### Search over biaxial strain in the (001) plane for a chosen strain normal to the plane of TaNbAs2 (Imm2)

A strain normal to the plane of 2.618 %, within 0.200 %, is targeted for TaNbAs2 (Imm2) by varying the biaxial strain in the (001) plane. All runs were made in UPET with PET-OMat-S. Calculations can be carried out at -2.4, -1.2, +1.2 and +2.4 % only.

The initial run was done at +2.4 % and yields -2.209 %. The value so far is too low. Since a crystal that is stretched in a plane usually gets thinner across it, the next run uses +1.2 %, which gives -1.153 %. A straight line through the last two runs reaches the target at about -3.1 %. The nearest available setting is -2.4 %, which gives 2.586 %. With this, the tolerance is satisfied and the search was stopped.